# Screening crystals of three elements for a target effective electron mass

We are given 12 crystals of three elements and need one with an effective electron mass of 0.046 mₑ, to within 0.010 mₑ. Candidates are calculated one by one using vdW-DF2 in SIESTA. Structural relaxation was not part of these runs: it had been done before with PBE.

From earlier calculations we already have the minimum direct gap for every candidate:

| candidate | structure | minimum direct gap (eV) |
|---|---|---|
| Zn3As2O8 | C2/c | 2.25 |
| Na3ICl2 | P-3m1 | 2.88 |
| VCoSi | half-Heusler | 1.03 |
| WSnO5 | Pmn2_1 | 1.14 |
| MgZn3O4 | P-43m | 1.60 |
| Sc5GaN6 | C2/m | 0.59 |
| Zn3P2O8 | C2/c | 3.44 |
| MgCd3O4 | P-43m | 0.55 |
| Zn3CdO4 | Amm2 | 0.38 |
| Al5As3P2 | R3m | 2.24 |
| Ga5As2P3 | R3m | 0.68 |
| Zn3Sb2O8 | C2/c | 1.49 |

To guide the choice, we use a trend from earlier results for crystals of three elements: those with a larger minimum direct gap mostly have a larger effective electron mass.

To start, we take MgZn3O4, which gives 0.224 mₑ. Too high, then. Next is Ga5As2P3, whose minimum direct gap of 0.68 eV is smaller, and it yields 0.051 mₑ. Here we have found the crystal in question, and no further run is needed.